For AlBN2 (R3m), we want to find the biaxial strain in the (0001) plane at which the volume per atom comes to 8.328 Å³, within 0.020 Å³. We answer this with calculations using PBEsol in Quantum ESPRESSO 7.5. Only the following settings are open to us for calculations: -1.6, -0.8, 0, +0.8 and +1.6 %. Any answer must come from one of these.

To start, we run the calculation at 0 %. It gives 8.203 Å³. At this point the result is too low. Here a basic fact helps us: stretching a crystal usually gives it more volume. Following it, we choose +1.6 % for the next run and obtain 8.428 Å³. If we draw a straight line through the last two results, it meets the target at roughly +0.89 %. We take the closest available setting, +0.8 %, and get 8.315 Å³. Because this is within the tolerance, the search is finished after three runs.